We searched among 8 crystals with the rock-salt structure that contain sulfur for one with a density of 2.61 g/cm³, within 0.20 g/cm³, calculating the density with PBE+D4 in VASP 6.6.1 for one candidate at a time. As a guide to the search, the table below lists the mean atomic mass of each candidate, which is already known.

| candidate | mean atomic mass (u) |
|---|---|
| CdS | 72.23 |
| CaS | 36.07 |
| MnS | 43.50 |
| PbS | 119.63 |
| TmS | 100.50 |
| BaS | 84.70 |
| MgS | 28.18 |
| EuS | 92.01 |

Among crystals with the rock-salt structure that contain sulfur, earlier results indicate that a higher mean atomic mass is mostly accompanied by a higher density. This relation was used to select the next candidate. We began with CdS, for which the calculation yields 5.98 g/cm³. The value exceeds the target, and we therefore selected MgS, whose mean atomic mass of 28.18 u is lower. Its calculation gives 2.72 g/cm³. The crystal thus meets the target of 2.61 g/cm³ within the tolerance and is the one the search was aimed at.